This search concerns CsMgCl3 (P6_3/mmc). We want its mean nearest-neighbour distance to come to 2.7502 Å, within 0.0020 Å, by choosing the biaxial strain in the (0001) plane. Each setting is calculated with SevenNet-l3i5 in SevenNet 0.13.0. Settings in between cannot be run. The allowed settings are -3.6, -2.4, -1.2 and 0 %.

The first run is at -3.6 %. It gives 2.7266 Å. Our value is too low. It is known that stretching a crystal usually moves its atoms apart. This points to -1.2 % as the next setting. With -1.2 %, the value is 2.7496 Å. This result matches 2.7502 Å within the tolerance. So the search is complete.